The question here is at which share of S replaced by Te the band gap of NbAg3S4 (P-43m) reaches 1.40 eV, within 0.04 eV. Calculations with PBEsol in VASP are used to answer it. Only the settings 0, 25, 50 and 75 % were available for the runs.

Starting at 0 %, the calculation gives 1.67 eV.

A value that is too high at an end of the range leaves just one direction to go. So the search moves to 25 %. This run gives 1.41 eV.

With this value inside the tolerance, the search is complete after two runs.